Task: among 13 crystals of space group P-4m2, find one with a minimum optical phonon frequency of 77.0 cm⁻¹, within 5.0 cm⁻¹. Method: PET-OMAD-S. Program: UPET 0.3.1. One candidate per run.

Known values of bulk modulus from earlier calculations are given in the table for each candidate.

| candidate | bulk modulus (GPa) |
|---|---|
| Ni2HN | 176.0 |
| GePb4C3 | 69.4 |
| Be4Te3Se | 62.9 |
| TiAlN2 | 195.1 |
| Hf2ZnCuSi4 | 128.6 |
| NaLiHgTe2 | 28.9 |
| GaInSb2 | 42.6 |
| GaIn5Bi6 | 41.4 |
| Ga3AlAs4 | 64.4 |
| AlBAs2 | 90.9 |
| Si2GeSn | 65.8 |
| Si7C | 105.0 |
| SiGe2C | 110.5 |

Guide for the search: in earlier results for crystals of space group P-4m2, the minimum optical phonon frequency is mostly higher where the bulk modulus is higher. NaLiHgTe2 is calculated first. The minimum optical phonon frequency is 34.6 cm⁻¹. The result is too low. Next is a crystal with a higher bulk modulus: Be4Te3Se, with 62.9 GPa. It gives 75.8 cm⁻¹. The result is within the tolerance. This crystal is the answer. The search took two runs.